**Na2Mg2CS (P4mm): adjusting biaxial strain in the (001) plane to reach a chosen band gap**

At which biaxial strain in the (001) plane does the band gap of Na2Mg2CS (P4mm) come to 0.76 eV, within 0.01 eV? We answer this with PBEsol runs in VASP 6.6.1. The only settings we can calculate are -1.5, -0.75, 0, +0.75 and +1.5 %.

Starting point 0 %. Result: 0.66 eV. That is too low, and one run does not show which way to go. A second run at +0.75 % gives 0.60 eV. We fit a straight line to the last two runs, which hits the target near −1.25 %. The run at −1.5 %, closest to that, gives 0.76 eV. This meets the target of 0.76 eV, so no further runs are needed.